The task is to find, among 10 crystals that contain tungsten, one with a density of 3.236 g/cm³ ± 0.500 g/cm³. Candidates are calculated one after another with PBEsol in VASP.

The table gives the known mean atomic mass of all candidates.

| candidate | structure | mean atomic mass (u) |
|---|---|---|
| Ta2NbWO8 | Pmmm | 63.9 |
| RuWO4 | Cmmm | 58.2 |
| WSiGe2O8 | P3 | 40.4 |
| W2Ge | P-31m | 146.8 |
| Sr2FeWSe6 | Fm-3m | 88.9 |
| WBC | P-6m2 | 68.9 |
| IrW | P4/mmm | 188.0 |
| TiTaW2 | P-3m1 | 149.1 |
| Nb5Ga2W | P-4m2 | 98.5 |
| W6Mo | Fmmm | 171.3 |

The choice of candidates is guided by a trend seen in earlier results for crystals that contain tungsten: where the mean atomic mass is higher, the density is mostly higher as well. Candidate 1 is Sr2FeWSe6, giving 6.166 g/cm³. Since the value is too high, the next crystal should have a lower mean atomic mass. The choice is RuWO4, at 58.2 u, and it yields 8.989 g/cm³. RuWO4 takes the value further from the target, not closer, which shows that the mean atomic mass is only part of the picture. The search carries on. Because the last result exceeds the target, WSiGe2O8 is taken next for its lower mean atomic mass of 40.4 u. Its result is 3.321 g/cm³. With this the search is complete. This crystal meets the target of 3.236 g/cm³ within the tolerance.